Screening crystals of space group I-42d for a given lattice parameter c

We search 10 crystals of space group I-42d for a lattice parameter c of 10.848 Å, allowing 0.060 Å. The lattice parameter c of each candidate is computed separately with PBEsol+D3 in GPAW.

The following table gives the known mean atomic mass for all candidates.

```
candidate  mean atomic mass (u)
AgGaS2                       60
ZnSnAs2                      83
CdSnP2                       73
CdSiP2                       51
CdPbP2                       95
ZnSiAs2                      61
MgCdTe2                      98
MgCdSe2                      74
ZnGeAs2                      72
CdGeP2                       62
```

Among crystals of space group I-42d, a higher mean atomic mass has mostly gone with a larger lattice parameter c in earlier results, and the search uses this as a guide.

Starting with ZnGeAs2, we obtain 11.117 Å. Since the value is above the target, we turn to ZnSiAs2, with a lower mean atomic mass of 61 u. It returns 10.853 Å. With this, the crystal that was looked for is found.